# A search among crystals of space group Amm2 for a wanted minimum direct gap

There are 13 crystals of space group Amm2 to choose from. The aim is a minimum direct gap of 1.793 eV, within 0.100 eV. Candidates are calculated one after the other with PBEsol in the unnamed code.

The formation energy of each candidate is known from earlier calculations. The values are listed below.

| candidate | formation energy (eV/atom) |
|---|---|
| Li12Ga4SO11 | -1.74 |
| Sr2ZrSnO6 | -2.81 |
| Ba2NbBiO6 | -2.45 |
| KScZr2O6 | -3.10 |
| Ba2TiPbO6 | -2.47 |
| Zn7HgTe2Se6 | -0.53 |
| Al2In2SbP3 | -0.25 |
| K2TiWO6 | -2.44 |
| Tl2ICl | -0.82 |
| MgZnCd2Te4 | -0.49 |
| Ca5ZnO6 | -2.66 |
| KScHf2O6 | -3.14 |
| GaIn3P4 | -0.24 |

The choice is guided by a trend. For crystals of space group Amm2, those with a higher formation energy mostly show a smaller minimum direct gap.

We begin with KScZr2O6. The result is 3.800 eV. The result lies above the target. We therefore turn to a crystal with a higher formation energy: Tl2ICl, at -0.82 eV/atom. Its value is 1.603 eV. The result lies below the target. We therefore turn to a crystal with a lower formation energy: Li12Ga4SO11, at -1.74 eV/atom. Its value is 1.838 eV. The search is complete after three runs. This is the crystal sought.